The aim is to find the biaxial strain in the (100) plane at which the volume per atom of Si3GeSnC3 (Cm) reaches 14.07 Å³, within 0.02 Å³. Calculations with r2SCAN in VASP answer this. The set of possible settings was limited to -0.5, 0, +0.5 and +1 %.

At -0.5 %, the calculation yields 13.71 Å³. The result so far is too low. It is known that stretching a crystal usually gives it more volume. The next run therefore uses +0.5 %. It gives 13.95 Å³. The last two runs suggest, on a straight line, a setting of about +1.00 %. The closest available choice is +1 %, which gives 14.07 Å³. The result is within the tolerance. No further runs are needed.